For InFe3O6 (R3), the biaxial strain in the (0001) plane giving a band gap of 0.488 eV, to within 0.005 eV, was sought through a series of calculations with PBEsol in GPAW 26.7.0. The runs were restricted to the following settings: -2, -1, 0, +1 and +2 %.

A first calculation at 0 % yielded 0.449 eV. The value lay below the target. Since a single run gave no direction, a second was made at -2 %, giving 0.371 eV. A linear estimate from the last two runs gave about +1.0 %, and the calculation was therefore made at +1 %, the nearest setting, yielding 0.475 eV. Since the previous step had not gone far enough, the next run went on to +2 %. It gave 0.499 eV. The results for the neighbouring settings +1 % and +2 % lay on either side of 0.488 eV, and both were outside the tolerance. The closest was 0.499 eV, obtained with +2 %. Interpolating linearly between the two results gave about +1.5 % for the target.